The goal is the biaxial strain in the (110) plane at which SiC (zinc blende) has a band gap of 2.211 eV, to within 0.009 eV. Each run uses HSE06@PBE in GPAW 26.7.0. All crystal structures had been relaxed with PBE before these calculations. The available settings are 0, +0.75, +1.5 and +2.25 %. No others can be computed.

We start at 0 % and get 2.280 eV.

The result is too high, and the first run sat at the edge of the range. So only one direction is left. Running +1.5 % gives 2.157 eV.

The linear estimate from the last two runs is about +0.84 %. We take +0.75 %, the nearest available, and obtain 2.214 eV.

At +0.75 % we have 2.214 eV, close enough to 2.211 eV. The search ends after three runs.